The question addressed is which of 14 crystals that contain oxygen has a refractive index of 2.28, within 0.03. The refractive index is calculated one candidate at a time with r2SCAN in the unnamed plane-wave code.

Below, the candidates are listed together with their band gap, known from earlier calculations.

| candidate | band gap (eV) |
|---|---|
| HfTi3O8 (P-42m) | 2.871 |
| RbTaO3 (cubic perovskite) | 2.515 |
| CaTiO3 (R3c) | 3.223 |
| Y2ScCu2AgO6 (C2) | 2.686 |
| YNbO4 (C2/c) | 4.150 |
| Ga2SiGeO7 (Cm) | 3.574 |
| SrO (P6_3/mmc) | 3.032 |
| LuTa2InO8 (P2) | 4.201 |
| HfSnO4 (Cm) | 3.325 |
| Al11InO17 (P6_3/mmc) | 4.055 |
| LiGeBO4 (I-4) | 5.510 |
| Mg2GeSnO6 (C2/m) | 3.182 |
| Pb3O4 (Pbam) | 1.347 |
| SrTi2PbO6 (Pmm2) | 2.490 |

For crystals that contain oxygen, it is known from earlier results that a larger band gap mostly goes with a lower refractive index. Candidates are chosen with this in mind.

1. A first calculation was made for Ga2SiGeO7, giving 1.82.
2. Since the result was too low, SrTi2PbO6 was chosen next for its smaller band gap of 2.490 eV. A value of 2.41 was obtained.
3. A linear estimate from the last two results places the target near a band gap of 2.729 eV. The closest remaining candidate is Y2ScCu2AgO6, at 2.686 eV, for which 2.21 was obtained.
4. The value is too low. The search moves to a smaller band gap. For RbTaO3, with 2.515 eV, the result is 2.27.

The result matches the target, 2.28, and this crystal is accepted. The search is completed after four runs.